## Screening crystals that contain titanium for a chosen mean nearest-neighbour distance

With PBE in Quantum ESPRESSO 7.5, the mean nearest-neighbour distance of 14 crystals that contain titanium is calculated in turn to find one within 0.020 Å of 2.406 Å. Each candidate comes with a known mean atomic mass, listed below.

<table>
<tr><th>candidate</th><th>structure</th><th>mean atomic mass (u)</th></tr>
<tr><td>TiCoPt2Si4</td><td>Pm</td><td>76.16</td></tr>
<tr><td>Ti2Cu3IrW2</td><td>I4mm</td><td>105.78</td></tr>
<tr><td>Ba2TiRuO6</td><td>Fm-3m</td><td>51.96</td></tr>
<tr><td>CaTi2PbO6</td><td>I-42m</td><td>43.90</td></tr>
<tr><td>La2Ti3ZnO10</td><td>I-4m2</td><td>40.42</td></tr>
<tr><td>Ti2PdPtSi4</td><td>Pm</td><td>63.70</td></tr>
<tr><td>Ti3AlB2</td><td>P6_3/mmc</td><td>32.03</td></tr>
<tr><td>Ba3CaTi4O12</td><td>Im-3m</td><td>41.78</td></tr>
<tr><td>ZrHfTi2N4</td><td>Pmmm</td><td>52.68</td></tr>
<tr><td>Sr2TiNbO6</td><td>P4/mmm</td><td>41.20</td></tr>
<tr><td>TiSn2O6</td><td>C222</td><td>42.36</td></tr>
<tr><td>TiCuSb</td><td>P6_3/mmc</td><td>77.72</td></tr>
<tr><td>TiNiSi</td><td>half-Heusler</td><td>44.88</td></tr>
<tr><td>TiTaNi4</td><td>F-43m</td><td>77.26</td></tr>
</table>

Among crystals that contain titanium, a higher mean atomic mass mostly goes with a larger mean nearest-neighbour distance, according to earlier results. The search uses this.

1. The first candidate is CaTi2PbO6, with a mean nearest-neighbour distance of 2.092 Å.
2. Too low. Moving to a higher mean atomic mass, the next candidate is TiCoPt2Si4 (76.16 u), which yields 2.403 Å.

This is the crystal that was looked for, and the search ends.